The transverse speed of sound of 14 crystals of space group P1 is calculated one by one with PET-OMAD-S (UPET 0.3.1) until one reaches 2.177 km/s within 0.080 km/s. Earlier calculations give the following volume per atom for the candidates.

```
candidate       volume per atom (Å³)
HfSi2Ge2SnN8                  11.664
AlGa10SbP12                   20.738
Al5GaIn6As2P10                23.142
Si5Ge7P16                     19.984
Ta3Nb3P2N4                    12.443
Cd2SiGeAs3P                   23.591
Mg2ZnCd2HgTe6                 32.887
TiTaNbCN2                     11.115
AlGaIn2S6                     23.772
ScAlGaBP4                     18.742
Mg4Te2SeS                     28.450
TaNbSb2                       20.722
Y2Sc6AlInN10                  11.687
AlAgSiTeSe3                   25.253
```

Previous results for crystals of space group P1: larger volume per atom, mostly lower transverse speed of sound. Used to order the candidates.

1. Began with Cd2SiGeAs3P, which gives 2.451 km/s.
2. Above target, so larger volume per atom next: AlAgSiTeSe3, volume per atom 25.253 Å³, gives 1.985 km/s.
3. Linear estimate: volume per atom about 24.568 Å³. Closest remaining candidate AlGaIn2S6 (23.772 Å³): 2.192 km/s.

This crystal fits. No further candidates checked.